Tuning the transverse strain of MgZnO2 (R-3m) by strain along [1-100] under uniaxial stress

Using PET-OMAD-S in UPET, I searched for the strain along [1-100] under uniaxial stress at which MgZnO2 (R-3m) has a transverse strain of −0.42 %, within 0.04 %. My runs can be set up at -1.6, -0.8, +0.8 and +1.6 % and nowhere else.

My first run was at +0.8 %, and the result is −0.22 %. The current value is too high. From physics, a crystal that is stretched in one direction usually shrinks across it. The next setting is therefore +1.6 %, and there the value is −0.41 %. That result lies close enough to the target of −0.42 %, and the search stops after two runs.